The task is to find, among 13 crystals with the cubic Laves structure, a crystal with a longitudinal speed of sound of 5.275 km/s, within 0.090 km/s. Each candidate is calculated in turn with PBEsol in GPAW 26.7.0. We already have the mean atomic mass for all candidates, as listed below.

```
candidate  mean atomic mass (u)
LaPt2                    176.36
HfAl2                     77.48
Au2Pb                    200.38
NaAu2                    138.98
BaAl2                     63.76
SrAl2                     47.19
BaPd2                    116.72
HfCd2                    134.44
HfZn2                    103.08
BaPt2                    175.83
ZrZn2                     73.99
YNi2                      68.76
Au2Bi                    200.97
```

We let earlier results for crystals with the cubic Laves structure guide the choice. In those, the ones with a higher mean atomic mass mostly have a lower longitudinal speed of sound. First up is Au2Pb. Its longitudinal speed of sound is 2.939 km/s. The value falls short, so we look for a lower mean atomic mass. BaAl2 has 63.76 u and gives 4.622 km/s. With the result below the target, the next choice is SrAl2, which has a lower mean atomic mass of 47.19 u. Its result is 5.549 km/s. After three runs, the search ends without a match. Judging by the results so far and the rule that guided the search, the crystal we want should have a mean atomic mass between 47.19 u and 63.76 u, but none of the untried candidates falls in that range. The closest result came from SrAl2, at 5.549 km/s.